Which of 10 films that contain tin has an electron affinity of 4.46 eV, within 0.05 eV? To find out, we calculate the electron affinity for one candidate after another with LDA in SIESTA. These calculations start from structures that had already been relaxed with PBE.

The table below collects the band gap for every candidate, taken from earlier calculations.

```
candidate,crystal structure,film,band gap (eV)
SnPbSeS(11-20),R3m,8.5 Å,1.00
Rb2SnF6(10-10),P-3m1,5.4 Å,5.10
SiGe2Sn(110),I-42d,"6.3 Å, H-capped",1.19
Si2GeSn(11-20),R3m,"4.1 Å, H-capped",1.92
Si2Sn(100),I-4m2,"6.2 Å, H-capped",0.94
Si3Sn(11-20),R3m,"12.2 Å, H-capped",0.83
GeSn(110),zinc blende,"8.8 Å, H-capped",0.51
Si2Ge2SnC(010),Cm,7.4 Å,0.26
ZnSnO3(11-20),R3c,10.7 Å,0.74
MgSnAs2(110),I-42d,8.7 Å,0.82
```

Since earlier results for films that contain tin show that those with a larger band gap mostly have a smaller electron affinity, we let the band gap guide which candidate comes next.

A first calculation for SnPbSeS(11-20) gives an electron affinity of 3.68 eV.

Below target. The next choice is Si2Ge2SnC(010), with a smaller band gap of 0.26 eV. Its result is 4.45 eV.

This is the crystal we were looking for, so the search ends here, after two runs.